# Films with (110) faces: locating a target ionisation energy

This entry seeks, among 8 films with (110) faces, one with an ionisation energy of 5.404 eV, within 0.050 eV. The ionisation energy is calculated for one candidate at a time with rev-vdW-DF2 in CP2K 2026.2. The crystal structures had been relaxed with PBE before these calculations.

The table lists the band gap for each candidate, known from earlier calculations.

```
candidate       crystal structure             film  band gap (eV)
GaCuSe2(110)                I-42d            6.0 Å          0.825
AgGaS2(110)                 I-42d            8.2 Å          1.525
GaSb(110)             zinc blende           13.2 Å          0.330
SiSnC2(110)                 I-42d            8.4 Å          0.306
TiPtSi(110)          half-Heusler           10.4 Å          0.147
Si2Sn(110)                   Imma  3.9 Å, H-capped          3.055
ReMoTe2S2(110)               Imm2           10.2 Å          0.196
TaAgS3(110)                  Cmcm            9.9 Å          0.237
```

Within films with (110) faces, earlier results link a larger band gap to a higher ionisation energy in most cases, which guides the choice of candidates.

The first candidate is Si2Sn(110), with an ionisation energy of 5.724 eV. Too high a value calls for a smaller band gap. The candidate AgGaS2(110), with 1.525 eV, is calculated next and gives 6.146 eV. Against expectation, the result for AgGaS2(110) moves away from the target, so band gap is not the only influence. Since the result exceeds the target, GaSb(110) follows, its band gap being smaller at 0.330 eV. The result is 4.580 eV. A straight line through the last two results puts the target at a band gap of about 0.959 eV. Of the remaining candidates, GaCuSe2(110) comes nearest (0.825 eV) and gives 5.377 eV. With 5.377 eV, GaCuSe2(110) meets the target of 5.404 eV. The search took four runs.